The runs below seek the pressure at which ZnTe (zinc blende) has a lattice parameter a of 6.1350 Å, within 0.0040 Å. All of them were carried out with PBE+U in VASP 6.6.1. The settings available for runs are 0, 0.5, 1, 1.5 and 2 GPa, and each run uses exactly one of them.

The search begins at 0 GPa, where the result is 6.1603 Å. The value so far was too high, and since pressure usually shortens the lattice parameters, the search moved to 0.5 GPa, which gave 6.1374 Å. The result falls within the tolerance around the target 6.1350 Å, which ended the search after two runs.